The aim is to identify, among 10 crystals that contain tin, a crystal with a minimum direct gap within 0.080 eV of 2.777 eV. The minimum direct gap is obtained with MS2 in GPAW 26.7.0 for a single candidate at a time. These calculations start from structures that had been relaxed with PBEsol. Each candidate is listed below with its mean atomic mass, a quantity already known:

```
candidate              mean atomic mass (u)
Sr2TiSnO6 (P4/mmm)                     43.8
Ba2TiSnO6 (P4/mmm)                     53.7
Sn2Pb3Te4Se (Cm)                      144.8
SnO2 (rutile)                          50.2
TiNiSn (half-Heusler)                  75.1
AlCo3SnS2 (R-3m)                       55.2
Ca2TiSnO6 (P4/mmm)                     34.3
Si3Ge5SnPb (P1)                        77.3
SnPbO3 (P4mm)                          74.8
Zn2CdSnO4 (Pm)                         53.2
```

For crystals that contain tin, previous results indicate that the minimum direct gap is mostly smaller where the mean atomic mass is higher. The choice of the next candidate is based on this trend. The search begins with SnPbO3. Its minimum direct gap is calculated to be 2.672 eV. As the result falls short of the target, the next candidate should have a lower mean atomic mass. AlCo3SnS2, with 55.2 u, gives 0.744 eV. The outcome for AlCo3SnS2 departs from what the mean atomic mass would suggest, moving away from the target. With this in mind, the search is continued. Being too low, this result points to a crystal with a lower mean atomic mass. The choice falls on Ca2TiSnO6 (34.3 u), which yields 2.947 eV. According to a linear estimate, a mean atomic mass of approximately 35.9 u should meet the target. The nearest of the remaining crystals is Sr2TiSnO6, whose mean atomic mass is 43.8 u, and the calculation gives 2.794 eV. Its value lies within the tolerance, and this crystal is accordingly the one that was sought. The search required four runs.